The aim here is to find the biaxial strain in its plane at which the electron affinity of Sb2Te2Se (single layer) reaches 3.92 eV, within 0.02 eV. The calculations use PBE+D3(BJ) in GPAW 26.7.0. We took the crystal structures as relaxed beforehand with PBEsol. Calculations were possible only at 0, +1, +2 and +4 %.

The first run, at 0 %, gives 3.80 eV.

Our first run used the outermost setting there is, and the value it gave is too low. That leaves just one side to explore, so we move on to +2 %, which yields 4.04 eV.

Going by a straight line through the last two runs, the target lies at about +1.0 %. So the next run is at +1 %, the nearest possible setting, which gives 3.92 eV.

With this result inside the tolerance, we can stop the search.

All of the runs described above are gathered in the table that follows, in the order they were made.

```
strain (%)  electron affinity (eV)
0                             3.80
2                             4.04
1                             3.92
```